For Al2GaSb3 (I-4m2), the strain along [001] under uniaxial stress is sought at which the transverse strain equals 0.20 % within 0.04 %. All runs use MACE-MPA-0 in MACE. Calculations are available only at the following settings: -1, -0.5, +0.5 and +1 %.

Starting at -1 % yields 0.36 %. At this point the value is too high. From physics, a crystal that is stretched in one direction usually shrinks across it, so -0.5 % comes next, with a result of 0.18 %. Here the result is close enough to 0.20 % to fall within the tolerance, which ends the search.